Among 11 crystals of space group I4_1/a, we look for one whose elastic constant C33 comes to 85.22 GPa, allowing 8.00 GPa. The elastic constant C33 is obtained with MACE-MPA-0 in MACE, candidate by candidate.

As a starting point, the volume per atom of each candidate is taken from earlier calculations and shown in the table.

| candidate | volume per atom (Å³) |
|---|---|
| SrWS4 | 26.362 |
| CeAsO4 | 13.272 |
| ScNbO4 | 11.373 |
| ZrCo2H4 | 7.575 |
| K2Si2O5 | 16.845 |
| In4Au | 25.577 |
| BaTeO4 | 17.962 |
| ScAsO4 | 10.813 |
| Au2PbO4 | 14.601 |
| NbO2 | 12.205 |
| ZrNb2H4 | 9.847 |

Among crystals of space group I4_1/a, a larger volume per atom has mostly gone together with a lower elastic constant C33 in earlier results, and the search makes use of this.

For CeAsO4, the first candidate, the calculation gives 151.08 GPa.

Above the target as it is, this result calls for a crystal with a larger volume per atom. The choice falls on BaTeO4, with 17.962 Å³, which gives 79.73 GPa.

The crystal sought is therefore this one, found within the tolerance of the target after two runs.